**Setting the film height of BiSbSe3 (single layer): a search over biaxial strain in its plane**

BiSbSe3 (single layer): the biaxial strain in its plane is sought at which the film height equals 6.96 Å within 0.01 Å. Runs use LDA in SIESTA. Runs are available only at -1.2, 0, +1.2 and +2.4 %.

First run, at +1.2 %: 6.87 Å. Since the value is too low and a single run gives no direction, the next run is at -1.2 %. Result: 7.05 Å.

A straight line through the last two runs reaches the target at about 0.0 %. The nearest available setting, 0 %, gives 6.96 Å. This is within tolerance. The search ends.